The search covers 12 crystals that contain zirconium, with the goal of a band gap of 2.057 eV to within 0.200 eV. Candidates are calculated one by one with revPBE as implemented in the unnamed plane-wave code.

For all candidates, the mean atomic mass is available in advance, as shown below.

| candidate | mean atomic mass (u) |
|---|---|
| SrZrO3 (I4/mcm) | 45.37 |
| BaZrHfPbO6 (Pmmm) | 71.02 |
| Sr2ZrHfO6 (I4/m) | 54.09 |
| BaZr2PbO6 (P4/mmm) | 62.30 |
| Zr2Pb3O7 (I4/mmm) | 76.34 |
| Zr3HfO8 (P-4m2) | 48.35 |
| ZrIr3 (Cu3Au type) | 166.97 |
| Zr3HfS8 (P-4m2) | 59.05 |
| Ba2ZrSnO6 (P4/mmm) | 58.06 |
| Ba4Zr2SnPbO12 (I4/mmm) | 62.48 |
| ZrN (rock salt) | 52.62 |
| Zr4Co7Ge6 (Im-3m) | 71.37 |

Earlier results for crystals that contain zirconium show that those with a higher mean atomic mass mostly have a smaller band gap. This guides the choice of candidates. The first calculation is made for BaZrHfPbO6 and yields 3.340 eV. Because the last result is too high, the search moves to a crystal with a higher mean atomic mass, namely Zr2Pb3O7 (76.34 u). The result is 2.171 eV. Since this result is within the tolerance of the target value, the search among the candidates is complete.